Among 13 crystals of space group Cm, we looked for a band gap of 1.74 eV to within 0.07 eV, calculating one candidate at a time with r2SCAN+D3(BJ) in the unnamed code. The structures used here had been relaxed beforehand with PBE. The candidates and their already known mean atomic masses were as follows.

| candidate | mean atomic mass (u) |
|---|---|
| GaIn2Sb3 | 111 |
| Nb2V2CN3 | 43 |
| Sc2AlInN4 | 36 |
| Ga3InSb4 | 101 |
| GaIn2N3 | 57 |
| Si3Ge4Sn2C | 62 |
| Ga3InBi4 | 145 |
| Sc2Ga2InN5 | 41 |
| AlIn5N6 | 57 |
| Ga3InAs4 | 78 |
| GaIn5N6 | 61 |
| Ga3InN4 | 48 |
| Zn2Cd3S5 | 63 |

For crystals of space group Cm, earlier results indicated that the band gap is mostly smaller where the mean atomic mass is higher. The choice was guided by this.

A first calculation for AlIn5N6 gave 0.33 eV. This was too low, so a crystal with a lower mean atomic mass came next: Sc2AlInN4, whose mean atomic mass is 36 u. It gave 1.72 eV. This was the crystal we were looking for, so the search ended after two runs.